Tuning the volume per atom of VFe3N (P4/mmm) by share of Fe replaced by Co

The volume per atom of VFe3N (P4/mmm) should reach 10.332 Å³ within 0.020 Å³. The share of Fe replaced by Co is varied to find the point. Method: MACE-MPA-0, program: MACE 0.3.16. The choice is limited to 0, 33.3, 66.7, 83.3 and 100 %. Runs at other settings are not possible.

The search starts at 0 %, which gives 10.920 Å³. An extreme setting was used for the first run. The value it gave was too high. The search can only move one way from there. 66.7 % came next. It gave 10.468 Å³. The last two points on a straight line give about 87 % for the target. The run goes to 83.3 %, the nearest option, and gives 10.385 Å³. A straight line through the last two runs reaches the target at about 94 %. The nearest available setting is 100 %. It gives 10.334 Å³. This is within the tolerance. The search ends here.